Among 10 crystals of space group P-4m2, I searched for one with a band gap of 1.4 eV, within 0.1 eV. The calculations used revPBE in PySCF, one candidate per run. The crystal structures had been relaxed beforehand with PBEsol, a different method from the one used here. Each candidate's mean atomic mass is already available. I list them below.

```
candidate   mean atomic mass (u)
AlGaIn2Sb4                   102
TiSiC2                        25
HfSiC2                        58
In2AsP                        84
Fe2Co3Ni3                     58
LuNbO4                        55
ScNbO4                        34
YNbO4                         41
NbAlO4                        31
LaNbO4                        49
```

For crystals of space group P-4m2, earlier results link the two properties in opposite directions. Those with a higher mean atomic mass mostly have a smaller band gap. I picked candidates on that basis.

I started with ScNbO4, which gives 1.8 eV.

The result is above the target. I moved to a crystal with a higher mean atomic mass, LaNbO4 with 49 u. It comes out at 1.4 eV.

This is the one. The search among the crystals stops here.